### Determination of the pressure that gives Cs2Pb2I3Cl3 (P-4m2) a specified lattice parameter a

The task is to determine the pressure at which the lattice parameter a of Cs2Pb2I3Cl3 (P-4m2) reaches 5.816 Å, within 0.020 Å. This is addressed by calculations with PBE in VASP 6.6.1. Only the following settings can be evaluated: 0, 1.5, 3 and 6 GPa.

The search begins at 0 GPa, which gives 6.096 Å. At this stage the result is too high. It is known that pressure usually shortens the lattice parameters. The search therefore moves to 3 GPa, where the value is 5.809 Å. This meets the tolerance, and the search is complete after two runs. By interpolation between the runs, a value of exactly 5.816 Å corresponds to about 2.93 GPa.